The aim is to find the strain along [010] under uniaxial stress at which the density of W6Mo (Fmmm) reaches 18.26 g/cm³, to within 0.01 g/cm³. This is determined from calculations with PBEsol in Quantum ESPRESSO. The settings open to calculation are limited to -0.75, 0, +0.75 and +1.5 %.

Starting at 0 %, the result is 18.21 g/cm³. At this stage the result is too low. It is known that stretching a crystal usually lowers its density, so the search moved to -0.75 %, which gave 18.26 g/cm³. This lies within the tolerance, so the search ends here.